# Among crystals of space group Cm, a crystal with the wanted effective hole mass

This section searches 9 crystals of space group Cm for one whose effective hole mass is 0.275 mₑ, within 0.020 mₑ. Each candidate is calculated in turn with PBE+D3(BJ) in the unnamed code.

Earlier calculations give the following band gap for each of the candidates.

```
candidate      band gap (eV)
Al2GaIn3Se3S3           1.04
Mo3Se2S4                0.73
GaIn3TeSe3              0.31
ZrHf2Se2S4              0.54
ZrHf3Se3S5              0.41
WMoO4                   0.81
MgSn3O4                 1.18
Bi4I3Br                 0.54
ZrHfSn4Se4S8            0.53
```

The search is guided by earlier results for crystals of space group Cm, in which those with a larger band gap mostly also have a larger effective hole mass. The first candidate is WMoO4, and its effective hole mass comes out as 0.483 mₑ. The result lies above the target. The next candidate therefore has a smaller band gap: ZrHf2Se2S4, at 0.54 eV, which gives 0.276 mₑ. This is the crystal sought, since its result meets the target of 0.275 mₑ.